Using PET-MAD-S 1.6+D3(BJ) in UPET, we search for the biaxial strain in the (0001) plane at which the volume per atom of ZnS (P6_3mc) equals 18.465 Å³ within 0.060 Å³. The available runs cover -4.5, -3, -1.5 and 0 %, and no other settings.

Starting at 0 %, we obtain 19.282 Å³. The current value is too high. We know that stretching a crystal usually gives it more volume. That points to -3 % as the next setting, and it gives 18.501 Å³. We are within the tolerance now, so the search stops here after two runs.